Which of these 10 yttrium-doped crystals has a change in volume per atom of 2.57 %, within 0.10 %? We'll check them one by one, using MACE-MPA-0 in MACE.

The table below shows the distance to the site's neighbours for each candidate. We have these from earlier calculations.

```
candidate,crystal structure,defect,mean distance to neighbours (Å)
Hf2SiSnO8,I-4m2,"Y-doped, cell of 24 atoms",2.20
Sc2S3,Fddd,"Y-doped, cell of 40 atoms",2.70
Zr2HfTiO8,I-42m,"Y-doped, cell of 24 atoms",2.29
CaSc2SnO6,R3,"Y-doped, cell of 40 atoms",2.27
LaMg2TaO6,R-3,"Y-doped, cell of 40 atoms",2.32
ZrHfO4,Pc,"Y-doped, cell of 24 atoms",2.30
ScSbO4,Cmmm,"Y-doped, cell of 24 atoms",2.23
Zn3CdO4,Pm,"Y-doped, cell of 32 atoms",2.16
ZrSiO4,I4_1/amd,"Y-doped, cell of 48 atoms",2.34
WO3,P4/nmm,"Y-doped, cell of 32 atoms",2.16
```

Earlier results for yttrium-doped crystals show a pattern. Those with a larger distance to the site's neighbours mostly have a smaller change in volume per atom. We use that to pick the next candidate.

1. The first run is Y-doped WO3, and it gives 5.76 %.
2. That's above the target. We go for a larger distance to the site's neighbours: Y-doped ZrSiO4, with 2.34 Å. Result: 1.64 %.
3. From the last two points, a straight line gives a distance to the site's neighbours of roughly 2.30 Å. Y-doped ZrHfO4 is closest among the rest, at 2.30 Å. We get 2.56 %.

Good. This is the crystal we wanted.